Among 11 crystals of space group I-4m2 that contain selenium, we look for a formation energy of −0.5496 eV/atom, allowing a tolerance of 0.0200 eV/atom. The formation energy is computed with PBE in Quantum ESPRESSO, one candidate at a time. The volume per atom of each candidate is known from earlier calculations and is listed in the following table.

| candidate | volume per atom (Å³) |
|---|---|
| Mg5Se3S2 | 25.3 |
| Hg5Se3S2 | 29.2 |
| Be4CdSe5 | 19.5 |
| CdHg4Se5 | 30.6 |
| Zn5TeSe4 | 24.6 |
| Zn5Te3Se2 | 27.0 |
| Cd5Te3Se2 | 33.7 |
| CdHg2Te2Se | 34.7 |
| MgHg2Te2Se | 34.0 |
| Zn5Te2SeS2 | 24.4 |
| GeBiSbSe4 | 27.6 |

Among crystals of space group I-4m2 that contain selenium, a larger volume per atom has mostly gone together with a higher formation energy in earlier results, and the choice of candidates is guided by this.

For CdHg2Te2Se, the first candidate, the formation energy comes out as −0.2547 eV/atom.

Because this is too high, the search moves to CdHg4Se5, a crystal with a smaller volume per atom of 30.6 Å³. Its result is −0.2798 eV/atom.

This is too high, so a crystal with a smaller volume per atom comes next: Zn5Te3Se2, whose volume per atom is 27.0 Å³. It gives −0.5360 eV/atom.

This crystal matches the target of −0.5496 eV/atom within the tolerance and is the one that was looked for.